This protocol describes a search for the strain along the line at right angles to a shortest lattice vector under uniaxial stress at which the density of states near the Fermi level of ReWMoS6 (single layer) equals 0.395 states/eV per atom within 0.009 states/eV per atom. All runs use PBEsol in GPAW 26.7.0. The calculations used structures that had first been relaxed with r2SCAN. For this question, only the settings -2.4, -1.2, 0, +1.2 and +2.4 % are open to us in the runs.

The first run, at 0 %, gives 0.470 states/eV per atom. The value is above the target. A single run does not show the direction, so we try −1.2 % next and obtain 0.532 states/eV per atom.

From a linear estimate through the two most recent runs, the target should lie at about +1.5 %. The next run is at +1.2 %, the nearest available setting, and gives 0.422 states/eV per atom. Right direction, not far enough. A run at +2.4 % gives 0.400 states/eV per atom. This lies within the tolerance around the target of 0.395 states/eV per atom, so the search ends after four runs.